The goal is the pressure at which Sr2NbWO6 (P4/m) has a volume per atom of 12.01 Å³, to within 0.04 Å³. Runs use PET-OMAD-S in UPET. Only the settings 0, 4, 8 and 12 GPa are available for runs.

The search begins at 8 GPa, with a result of 12.25 Å³.

The current result is too high, and pressure lowers the volume per atom. The search therefore moves to 12 GPa and obtains 12.02 Å³. The run at 12 GPa gives 12.02 Å³, which meets the target of 12.01 Å³. In total this needed two runs.